Which of 14 crystals of space group P-3m1 comes to a band gap of 1.7 eV, within 0.2 eV, was determined through successive HSE06 calculations in VASP, one candidate per run. Before the calculations, the structures were relaxed with PBE.

Each candidate's mean atomic mass, which is known in advance, appears in the following table.

```
candidate   mean atomic mass (u)
LuScAl2O6                     37
Ca2PbF6                       45
Cr2TeSe                       78
Zn2NiO3                       40
YScInN3                       48
Mg2PbSe3                      82
K3LiCr2O8                     25
NaLiNb2O4                     35
Sn3Bi2                       155
ScAlInN3                      38
La2YScO6                      51
BaSr2Ti3O9                    40
Sn2PbSe3                     114
LaScO3                        46
```

Among crystals of space group P-3m1, a higher mean atomic mass has in earlier results mostly gone with a smaller band gap, which served as a guide in choosing the next candidate.

1. The search begins with LuScAl2O6, which gives 5.7 eV.
2. This is too high, so a crystal with a higher mean atomic mass is taken next: Sn2PbSe3, with a mean atomic mass of 114 u. It gives 0.2 eV.
3. Drawing a straight line through the last two points suggests a mean atomic mass of roughly 93 u, and Mg2PbSe3, at 82 u, is the closest candidate left. Its value is 1.6 eV.

This crystal is therefore the one that was sought, and the search ended there.